The question is at which pressure the density of Co4RuSi10 (C2/m) equals 5.31 g/cm³, to within 0.01 g/cm³. It is answered by WC calculations carried out in SIESTA. Runs are available only at the following settings: 0, 2, 4 and 8 GPa.

The first run is made at 0 GPa and gives 5.25 g/cm³. The current result is too low. It is known that pressure raises the density. Accordingly, 4 GPa is chosen next. Result: 5.36 g/cm³.

The last two results, joined by a straight line, put the target near 2.2 GPa. The run is made at 2 GPa, the closest available setting, and gives 5.31 g/cm³. The result agrees with the target of 5.31 g/cm³ within the tolerance. The search is complete after three runs.